## Finding the share of Al replaced by In at which Al (fcc) reaches a given mean nearest-neighbour distance

The mean nearest-neighbour distance of Al (fcc) should reach 3.0357 Å, within 0.0070 Å. The share of Al replaced by In needed for this is found from SevenNet-0 calculations in SevenNet 0.13.0. Calculations are available only at the following settings: 0, 25, 50, 75 and 100 %.

The run at 0 % comes first and gives 2.8552 Å. Since the first run sat at the edge of the available settings and fell short, the next run uses 50 % from the remaining side. The result is 3.0355 Å. The value falls inside the tolerance around the target, 3.0357 Å, and the search ends.